### Looking through crystals that contain arsenic for a crystal with a given volume per atom

Among 11 crystals that contain arsenic, we look for a volume per atom of 22.613 Å³, give or take 0.600 Å³. The candidates are calculated one after another using PET-MAD-S 1.6+D3(BJ) in UPET. Here are the candidates together with their known mean atomic mass.

\begin{tabular}{lrr}
\hline
candidate & structure & mean atomic mass (u) \\
\hline
Al4B4Sb3AsN4 & P-6m2 & 40.46 \\
Al3Ga2In5As10 & Pm & 77.19 \\
Al2InAs3 & I-4m2 & 65.59 \\
Al2BAsP2 & I-4m2 & 33.61 \\
Al2Ga4As3P3 & P1 & 54.21 \\
Al2BAsN4 & Cm & 24.47 \\
Al2BAsP2 & P3m1 & 33.61 \\
Al4As3P & P-43m & 45.46 \\
AlIn2As3 & Imm2 & 80.23 \\
Ba6BiAsN2 & Fm-3m & 113.59 \\
Ba3Sn2As4 & P2\_1/c & 105.46 \\
\hline
\end{tabular}

In earlier results for crystals that contain arsenic, mean atomic mass and volume per atom mostly rise together: a higher mean atomic mass tends to mean a larger volume per atom. The search begins with Al2BAsN4, which gives 9.358 Å³. The value falls short, so we look for a higher mean atomic mass. AlIn2As3 has 80.23 u and gives 26.020 Å³. A straight line through the last two results puts the target at a mean atomic mass of about 68.83 u. Of the crystals left, Al2InAs3 comes nearest, at 65.59 u, and gives 24.265 Å³. Drawing a straight line through the two latest results suggests a mean atomic mass of about 51.81 u. The closest remaining candidate is Al2Ga4As3P3 (54.21 u), which gives 21.246 Å³. After four runs, the search ends without a match. Judging by the results so far and the rule that guided the search, the crystal we want should have a mean atomic mass between 54.21 u and 65.59 u, but none of the untried candidates falls in that range. The closest result came from Al2Ga4As3P3, at 21.246 Å³.